**BaSnO3 (cubic perovskite): finding the shear strain between [001] and [110] that gives a chosen minimum direct gap**

This section determines the shear strain between [001] and [110] at which BaSnO3 (cubic perovskite) attains a minimum direct gap of 1.09 eV, with a tolerance of 0.01 eV. All runs use PBE+D3(BJ)-ATM in the unnamed plane-wave code. The settings open to calculation are 0, +1.2, +2.4 and +3.6 %.

Starting at 0 %, we obtain 1.17 eV. The opening run sat at one end of the range of settings. Its value is too high. This leaves only the settings on one side. The search continues with +2.4 %, which yields 1.09 eV. The tolerance is satisfied. The search therefore ends.